I searched 10 crystals of space group Imm2 for one with an effective hole mass of 1.32 mₑ, allowing 0.01 mₑ either way. The effective hole mass of each candidate came from a separate PBEsol calculation in GPAW with local orbitals. We already have the minimum direct gap of each candidate from previous calculations. They are:

| candidate | minimum direct gap (eV) |
|---|---|
| AlGa2SbAs2 | 0.43 |
| Al2InAs3 | 1.05 |
| Al2InSb3 | 0.83 |
| MgZn2SeS2 | 1.98 |
| ZnCd2SeS2 | 1.05 |
| Zn2CdSeS2 | 1.19 |
| Si2GeSnO8 | 2.36 |
| Al2InSb2As | 0.54 |
| Al2InP3 | 1.57 |
| Al2GaSb3 | 0.94 |

A helpful pattern from earlier work on crystals of space group Imm2 is that those with a larger minimum direct gap mostly have a larger effective hole mass. We can use that to decide which candidate to try.

Starting with Al2InSb3, the calculated effective hole mass is 0.13 mₑ. This is less than the target, which points toward a larger minimum direct gap. Si2GeSnO8, with 2.36 eV, gives 1.32 mₑ. This crystal is the answer, since its result is within the tolerance of the target.